We want the pressure of InPd (CsCl type) to be -9.0 GPa, give or take 0.7 GPa. The setting we change is the volume per atom. Each run is an LDA calculation in VASP 6.6.1. The calculations can be done at 16.6, 17.162, 17.863, 18.214 and 18.914 Å³. No other settings are available.

The first try is at 16.6 Å³, and it gives 0.5 GPa. The last value was too high. Since a smaller volume means a higher pressure, the right move is toward 17.162 Å³. The result there is -4.2 GPa. The linear estimate from the last two runs is about 17.74 Å³. The nearest setting is 17.863 Å³. There we get -8.8 GPa. That falls within the tolerance. We are done after three runs.